Search among 11 films that contain nickel for a work function of 5.16 eV, within 0.03 eV. Each candidate is calculated separately with PBE, using Quantum ESPRESSO 7.5. The following table lists the mean nearest-neighbour distance of each candidate, known from earlier calculations.

```
candidate          crystal structure    film  mean nearest-neighbour distance (Å)
NiCuAgSn(110)                  F-43m   4.4 Å                                 2.62
NiB(001)                        Cmcm   8.9 Å                                 1.94
MnNi(110)                  CsCl type   4.1 Å                                 2.45
NiPdSi(110)             half-Heusler   9.8 Å                                 2.36
ZrNiSi2(010)                  Pmn2_1   5.7 Å                                 2.43
NiCu4(001)                      C2/m  10.9 Å                                 2.49
TaNiSi2(100)                  Pmn2_1   4.1 Å                                 2.36
BeFeNi2(110)                  P4/mmm   7.2 Å                                 2.29
Ni3Pd(111)                Cu3Au type   6.3 Å                                 2.52
Ni3Au2Sn2(001)                  C2/m   5.0 Å                                 2.56
TiAl2CoNi2(11-20)               P3m1   4.1 Å                                 2.40
```

The choice is guided by earlier results for films that contain nickel: in these, a larger mean nearest-neighbour distance mostly comes with a smaller work function.

We start with Ni3Au2Sn2(001). The result is 4.34 eV. Since the value is below the target, we move to a smaller mean nearest-neighbour distance and take NiPdSi(110), whose mean nearest-neighbour distance is 2.36 Å. The result is 4.85 eV. From the last two results, a straight line places the target near a mean nearest-neighbour distance of 2.24 Å. Nearest among those left: BeFeNi2(110) (2.29 Å). Result: 4.76 eV. For BeFeNi2(110), the value moved away from the target. This shows that the mean nearest-neighbour distance is not the only factor. We continue. To raise the result, NiB(001) is taken next, with a smaller mean nearest-neighbour distance of 1.94 Å. It gives 5.17 eV. This is the crystal that was looked for. The search took four runs.